At which thickness of a film with (100) faces does the mean nearest-neighbour distance of Co2C (Pnnm) come to 1.870 Å, within 0.001 Å? Calculations with PBEsol in GPAW 26.7.0 are used to answer this. Runs can be performed at 4.3, 6.5, 8.6 and 10.8 Å, and at no other setting.

Starting at 10.8 Å, the calculation returns 1.873 Å.

The first run used the extreme setting at one end of the available range, and its value was already too high. Only settings on one side of it could therefore bring the value down, and the next run used 6.5 Å, which gave 1.863 Å.

With the target between the results at 6.5 Å and 10.8 Å, 8.6 Å is chosen next. The result is 1.870 Å.

This lies within the tolerance of the target value, and the search ends here.